### Locating the biaxial strain in the (10-10) plane that yields a desired mean nearest-neighbour distance for Al2GaIn2P5 (R3m)

The aim is a mean nearest-neighbour distance of 2.3813 Å (tolerance 0.0010 Å) for Al2GaIn2P5 (R3m), to be reached by varying the biaxial strain in the (10-10) plane. Calculations use PBEsol in the unnamed code. Calculations are available only at -1, -0.5, 0, +0.5 and +1 %.

A first calculation at 0 % returns 2.3939 Å. -1 % is chosen next because the value is too high and stretching a crystal usually moves its atoms apart. This run gives 2.3810 Å. The search is complete after two runs, since this value matches the target within the tolerance.